Search over pressure for CuBiTe2 (R-3m). Goal: mean nearest-neighbour distance 2.843 Å ± 0.004 Å. Each run uses PET-OMAD-S in UPET 0.3.1. Runs are available only at 0, 1.5, 3 and 6 GPa.

The search begins at 0 GPa, with a result of 2.868 Å. Current result: too high. Because pressure usually brings the atoms closer together, the search moves to 3 GPa. Result: 2.822 Å. A straight line through the last two runs reaches the target at about 1.6 GPa. The nearest available setting, 1.5 GPa, gives 2.844 Å. The target is 2.843 Å, and this result is within tolerance. The search ends after three runs.

Complete run log, in sequence:

```
pressure (GPa)  mean nearest-neighbour distance (Å)
0                                             2.868
3                                             2.822
1.5                                           2.844
```